The question here is at which pressure the volume per atom of PrO2 (fluorite) reaches 12.96 Å³, within 0.06 Å³. I answer it with calculations using PBEsol+U in the unnamed code. The calculations can be set up at 0, 4, 8 and 12 GPa, and at no other settings.

Starting at 0 GPa, the calculation gives 13.41 Å³. The value so far is too high. Since pressure lowers the volume per atom, the next run moves to 8 GPa, which gives 12.79 Å³. A straight line through the last two runs reaches the target at about 5.8 GPa. The nearest available setting is 4 GPa, which gives 13.08 Å³. No setting reaches the target of 12.96 Å³ within the tolerance. The neighbouring settings 4 GPa and 8 GPa give results on either side of it, but neither is close enough. The closest is 4 GPa, with 13.08 Å³. A straight line between the two results reaches the target at about 5.7 GPa.

For reference, here are all of these runs in the order they were carried out.

| pressure (GPa) | volume per atom (Å³) |
|---|---|
| 0 | 13.41 |
| 8 | 12.79 |
| 4 | 13.08 |